This section looks for the biaxial strain in the (001) plane at which the density of Ge4Te3S (Pm) comes to 5.38 g/cm³ (to within 0.01 g/cm³). The calculations use rev-vdW-DF2 in Quantum ESPRESSO. The choice of settings is limited to 0, +0.75, +1.5 and +2.25 %, and no further values can be calculated.

Starting at +0.75 %, we obtain 5.46 g/cm³.

As things stand the result is too high. We know that stretching a crystal usually lowers its density, and this points towards +2.25 %. That setting gives 5.30 g/cm³.

From the last two runs, a linear estimate places the target near +1.50 %. The run at +1.5 %, the nearest available, yields 5.38 g/cm³.

At +1.5 %, with 5.38 g/cm³, the target of 5.38 g/cm³ is met. This took three runs.